### Finding a crystal with a wanted density of states near the Fermi level among crystals of space group P-3m1

We search 16 crystals of space group P-3m1 for a density of states near the Fermi level of 0.374 states/eV per atom, within 0.030 states/eV per atom. Candidates are calculated one by one with rVV10 in VASP.

The mean atomic mass is already known for each candidate.

| candidate | mean atomic mass (u) |
|---|---|
| Ti2Pb2Te5 | 127.57 |
| Al2Ge2Se5 | 66.01 |
| B2AsN | 27.64 |
| CrTe2 | 102.40 |
| V2Ge2Te5 | 98.35 |
| InAuB2C2 | 59.57 |
| Ni2RuSi6 | 43.00 |
| PtSnTe4 | 137.36 |
| WSn2S6 | 68.18 |
| TaSnSe2S2 | 86.95 |
| Ca2Bi2Te5 | 126.24 |
| NbSn2S6 | 58.08 |
| VSe2 | 69.63 |
| Ba2Bi2Te5 | 147.85 |
| ZrVS4 | 45.07 |
| B2SbN | 39.35 |

A guide for crystals of space group P-3m1: when the mean atomic mass is higher, the density of states near the Fermi level is mostly higher. Earlier results show this.

We start with V2Ge2Te5, which gives 0.830 states/eV per atom. That is too high. So we take a crystal with a lower mean atomic mass: B2SbN, at 39.35 u. It gives 0.230 states/eV per atom. The last two results, joined by a straight line, point to a mean atomic mass of about 53.51 u. Nearest among the remaining crystals is NbSn2S6, with 58.08 u. Its result is 0.297 states/eV per atom. Assuming a straight line through the last two results, the target lies at a mean atomic mass of about 79.61 u. We pick TaSnSe2S2, whose mean atomic mass of 86.95 u is closest, and get 0.409 states/eV per atom. A straight line through the last two results puts the target at a mean atomic mass of about 77.93 u. The closest remaining candidate is VSe2, at 69.63 u. It gives 0.538 states/eV per atom. The result for VSe2 moved away from the target, against the rule of thumb. So mean atomic mass is not all that counts. The search goes on. We need to come down, so we choose InAuB2C2, whose mean atomic mass is lower, at 59.57 u. This gives 0.364 states/eV per atom. This crystal fits. No further candidate is needed.